This entry looks for the pressure at which BaZrO3 (cubic perovskite) has a band gap of 3.16 eV, within 0.01 eV. The runs use PBE in VASP. The choice of setting is limited to 0, 3, 6 and 9 GPa.

First run: 3.12 eV at 0 GPa. The search began at the end of the range. That first value was too low. So the remaining settings all lie on one side. Next comes 3 GPa, which gives 3.16 eV. The result meets the target within the tolerance. No further runs are needed.